Target elastic constant C44 among crystals of two elements

Target: an elastic constant C44 of 38.7 GPa, within 4.0 GPa, among 9 crystals of two elements. Each candidate is calculated in turn with RPBE in SIESTA.

Earlier calculations provide the mean nearest-neighbour distances below for the candidates.

```
candidate,mean nearest-neighbour distance (Å)
MgTe (wurtzite),2.8545
GaN (wurtzite),1.9904
GaAs (Pa-3),2.4897
ScPt (CsCl type),2.8832
SiO2 (P4_12_12),1.6426
HfAs (rock salt),2.7456
AlIr (CsCl type),2.6219
HfN (rock salt),2.2884
CdTe (wurtzite),2.8931
```

The choice is guided by earlier results for crystals of two elements: where the mean nearest-neighbour distance is larger, the elastic constant C44 is mostly lower.

First, SiO2 is calculated: 66.5 GPa.

To lower the result, GaN is chosen for its larger mean nearest-neighbour distance of 1.9904 Å. It gives 79.9 GPa.

The rule of thumb fails for GaN, whose result moved away from the target. So the mean nearest-neighbour distance alone does not determine the outcome. The search continues. Since the value exceeds the target, GaAs follows, with a larger mean nearest-neighbour distance (2.4897 Å) and a result of 39.2 GPa.

The result meets the target of 38.7 GPa within tolerance, and the search ends with this crystal after three runs.